At what biaxial strain in the (0001) plane does the mean nearest-neighbour distance of TiCo6Mo (P-6m2) reach 2.420 Å, within 0.003 Å? We answer this with r2SCAN calculations in VASP. Runs are limited to -3, -2, -1 and 0 %, and no intermediate settings are available.

At 0 %, the starting point, the result is 2.442 Å.

So far the value is too high. It is known that stretching a crystal usually moves its atoms apart. The search therefore moves to -1 %, which gives 2.421 Å.

The deviation from the target is now within the tolerance. In all, two runs were made.